The task: find the biaxial strain in the (11-20) plane at which InTlP2 (R3m) has a mean nearest-neighbour distance of 2.5526 Å, to within 0.0030 Å. Each run is an r2SCAN calculation in the unnamed code. Only the settings -2, -1, 0, +1 and +2 % are available for runs.

The search begins at +1 %, which gives 2.5841 Å. The value is too high. Since stretching a crystal usually moves its atoms apart, the next setting to try is −1 %, which gives 2.5577 Å. We need to go further in the same direction. At −2 %, the result is 2.5435 Å. The target of 2.5526 Å lies between the results for −2 % and −1 %, yet both miss the tolerance. We therefore report −1 %, the closer one, with 2.5577 Å. Drawing a line between the two results, we would reach the target near −1.4 %.